To find the biaxial strain in the (0001) plane that brings the maximum zone-centre phonon frequency without LO shift of LiAlO2 (R-3m) to 705 cm⁻¹ within 1 cm⁻¹, a series of PBEsol calculations was run in VASP. Calculations are, however, available only at -0.75, 0, +0.75 and +1.5 %, so the answer must be drawn from these settings alone.

A first calculation at 0 % produces 714 cm⁻¹. As the value is above the target and the direction is not yet known, a second point is taken at +1.5 %, giving 696 cm⁻¹. Drawing a straight line through the two most recent results, one expects the target at roughly +0.75 %. At +0.75 %, the nearest available setting, the value is 705 cm⁻¹. The result lies within the tolerance, so no further runs are needed.